Calculations with PBEsol, carried out in SIESTA 5.4.2, are used to find the pressure that brings the density of Nb3WO8 (Immm) to 7.34 g/cm³, within 0.02 g/cm³. Of all possible settings, only 0, 5, 10 and 20 GPa are covered by calculations.

Starting at 0 GPa yields 7.10 g/cm³. Given that pressure raises the density, and that the present result is too low, the search continues with 5 GPa. The value there is 7.23 g/cm³. A straight line through the last two runs reaches the target at about 9.2 GPa. The nearest available setting is 10 GPa, which gives 7.35 g/cm³. After three runs, the setting 10 GPa meets the target of 7.34 g/cm³ with a result of 7.35 g/cm³.